At what pressure does the volume per atom of Hf3Ti5Si8 (Pmm2) reach 14.5 Å³, within 0.1 Å³? We answer this with LDA calculations in SIESTA 5.4.2. The settings open to us are limited to 0, 5, 10 and 20 GPa.

We started at 0 GPa, which gives 15.1 Å³. Because pressure lowers the volume per atom, a result that is too high calls for a move towards 10 GPa. That run gives 14.0 Å³.

Linearly, the target should lie near 5.5 GPa. The closest setting available is 5 GPa, and it gives 14.5 Å³. That is within the tolerance of the target, so the search stops here.

Every run mentioned above appears in the table that follows, listed in order of calculation.

| pressure (GPa) | volume per atom (Å³) |
|---|---|
| 0 | 15.1 |
| 10 | 14.0 |
| 5 | 14.5 |